## Strain along [001] under uniaxial stress as a route to a target density in W5Te8 (C2/m)

At which strain along [001] under uniaxial stress does the density of W5Te8 (C2/m) reach 10.36 g/cm³, within 0.01 g/cm³? Calculations with r2SCAN in VASP 6.6.1 answer this. Runs could be performed at -1.5, -0.75, 0, +0.75 and +1.5 % and at no other settings.

Starting at 0 %, the value obtained is 10.27 g/cm³. Here the value was too low, and stretching a crystal usually lowers its density. The next setting chosen on that basis was -1.5 %, giving 10.36 g/cm³. The result falls within the tolerance, which concluded the search.